The question addressed is which share of O replaced by N gives NbCrO4 (I-4m2) a maximum atomic spin moment of 2.38 μB to within 0.04 μB. The answer comes from a series of PBEsol calculations in VASP 6.6.1. No runs can be made between the listed settings, which are 0, 5, 12.5 and 25 %.

The initial run is made at 0 % and returns 2.71 μB.
With the starting setting at the edge of what is available and its result above the target, the search can only proceed in one direction. It moves to 12.5 %, where the calculation returns 2.41 μB.
The result is within the tolerance, so the workflow accepts it and stops the search.